The question is at which share of Zr replaced by Hf the volume per atom of Zr2In3Au3 (P-4m2) reaches 20.53 Å³, within 0.01 Å³. We answer it with PBE calculations in the unnamed plane-wave code. The available runs are at 0, 25, 50, 75 and 100 % only.

At 100 % the result is 20.29 Å³. The first run used a setting at the end of the range. Its result was too low. Only settings on one side remain. The next run uses 75 %. It gives 20.35 Å³. Fit a straight line to the last two results and the target lands at roughly 0 %. At 0 %, the nearest setting, we get 20.53 Å³. That lands within the tolerance around the target 20.53 Å³, and we stop.

Laid out in one table, in the order they were done, the runs look like this:

```
share replaced (%),volume per atom (Å³)
100,20.29
75,20.35
0,20.53
```